The question addressed here is at which share of Se replaced by S the band gap of AlAgSe2 (I-42d) reaches 1.61 eV, within 0.04 eV. It is answered by PBEsol calculations in the unnamed code. Runs can be performed at 0, 25, 75 and 100 % and at no other settings.

A first calculation at 25 % gives 1.27 eV. The first result lies below the target, but the direction in which to proceed cannot be inferred from one run. At 100 %, the value is 1.82 eV.

The straight line through the two most recent results meets the target at roughly 71 %. At 75 %, the nearest setting that can be used, the calculation gives 1.62 eV. Since this is within the tolerance, the search terminates here, having required three runs.